# A search of crystals of space group Pmm2 that contain lead for a given maximum zone-centre phonon frequency without LO shift

Which of the 11 crystals of space group Pmm2 that contain lead has a maximum zone-centre phonon frequency without LO shift of 168.08 cm⁻¹? A result within 20.00 cm⁻¹ is accepted, and the maximum zone-centre phonon frequency without LO shift is obtained for each candidate separately from MACE-MPA-0 calculations in MACE. Earlier calculations provide the volume per atom for every candidate, as given in the following table.

```json
[
  {"candidate": "SrZr2PbO6", "volume per atom (Å³)": 15.062},
  {"candidate": "Ge2SnPb3C2", "volume per atom (Å³)": 24.254},
  {"candidate": "SiGe2Pb", "volume per atom (Å³)": 26.510},
  {"candidate": "SrSn2PbO6", "volume per atom (Å³)": 14.108},
  {"candidate": "HfTi2Pb3O9", "volume per atom (Å³)": 13.909},
  {"candidate": "CaHf2PbO6", "volume per atom (Å³)": 14.334},
  {"candidate": "Zr4Hf3Pb", "volume per atom (Å³)": 23.144},
  {"candidate": "CaSn2PbO6", "volume per atom (Å³)": 13.982},
  {"candidate": "BaSn2PbO6", "volume per atom (Å³)": 14.529},
  {"candidate": "Zr2SnPbO6", "volume per atom (Å³)": 15.175},
  {"candidate": "HfNbPb2O6", "volume per atom (Å³)": 14.462}
]
```

The selection is guided by earlier results for crystals of space group Pmm2 that contain lead, in which a larger volume per atom mostly accompanies a lower maximum zone-centre phonon frequency without LO shift. For Zr4Hf3Pb, taken first, the maximum zone-centre phonon frequency without LO shift comes out as 125.60 cm⁻¹. As the result is too low, SrZr2PbO6 is taken next, its volume per atom of 15.062 Å³ being smaller. The calculation gives 718.95 cm⁻¹. A value above the target calls for a crystal with a larger volume per atom. The choice falls on Zr2SnPbO6 (15.175 Å³), which yields 663.71 cm⁻¹. On the basis of the results obtained and the rule used to guide the search, the required crystal is expected to have a volume per atom between 15.175 Å³ and 23.144 Å³. None of the candidates not yet calculated falls within this interval. The closest value found is that of Zr4Hf3Pb, 125.60 cm⁻¹, and the search is therefore ended after three runs.